### Searching among crystals with the half-Heusler structure for a chosen band gap

This study searches among 9 crystals with the half-Heusler structure for one with a band gap of 0.37 eV, to within 0.08 eV, calculating candidates one by one with HSE06 in the unnamed code. All crystals were first relaxed with PBEsol, and the calculations were then performed on the relaxed structures. Each candidate's mean atomic mass, which is already available, is given in the table below.

```
candidate	mean atomic mass (u)
YNiBi	119
TiPtGe	105
TiNiSi	45
LiCuS	34
CeTeO	95
GdNiSb	113
CeSO	63
DyNiSb	114
CeSeO	78
```

Among crystals with the half-Heusler structure, a higher mean atomic mass has mostly gone together with a smaller band gap in earlier results, and the search uses this as a guide. The first candidate is CeSO, and its band gap comes out as 2.29 eV. Since the last result is too high, YNiBi is chosen next for its higher mean atomic mass of 119 u. The calculation gives 0.33 eV. This crystal is therefore the one that was looked for, and the search ends here.